## Lattice parameter c of TaNbN2 (P-6m2) and the share of N replaced by C required for a given value

At what share of N replaced by C does the lattice parameter c of TaNbN2 (P-6m2) reach 5.490 Å, within 0.010 Å? Calculations with PBEsol in VASP 6.6.1 are used to answer this. Results can be obtained at 0, 25, 50, 75 and 100 % and at no other setting.

Starting at 75 %, one obtains 5.375 Å. The value falls short of the target. As one run does not reveal the direction, 100 % is tried next, giving 5.309 Å.

Drawing a straight line through the two latest results gives roughly 31 %. The run is made at 25 %, the nearest available, and returns 5.490 Å. This falls within the tolerance of the target, so the search ends.